### Finding the pressure that gives Ba2CdTeS6 (I4/m) a chosen lattice parameter a

Which pressure gives Ba2CdTeS6 (I4/m) a lattice parameter a of 6.52 Å, within 0.01 Å? This is found by calculation, with PBEsol in GPAW 26.7.0. Calculations are limited to 0, 1.5, 3 and 4.5 GPa.

The first run, at 0 GPa, gives 6.65 Å. So far the result is too high. It is known that pressure usually shortens the lattice parameters. The search therefore moves to 1.5 GPa, which gives 6.60 Å. On a linear estimate the target lies at about 3.9 GPa. The nearest setting that can be used is 4.5 GPa. It gives 6.52 Å. That meets the target of 6.52 Å within the tolerance, so no further runs are needed.

For reference, the runs above in the order they were made.

| pressure (GPa) | a (Å) |
|---|---|
| 0 | 6.65 |
| 1.5 | 6.60 |
| 4.5 | 6.52 |